### Dependence of the band gap of C (diamond) on biaxial strain in the (111) plane

This section determines the biaxial strain in the (111) plane at which the band gap of C (diamond) reaches 4.00 eV, within 0.01 eV, using PBEsol calculations in Elk. Runs can be carried out at -1, -0.5, 0, +0.5 and +1 %, and at no other setting.

At 0 %, the initial run gives 4.03 eV.

This value is too high, and a single run does not show which direction to take, so a second run is made at +0.5 %. It gives 4.00 eV. This is within the tolerance, and the search ends after two runs.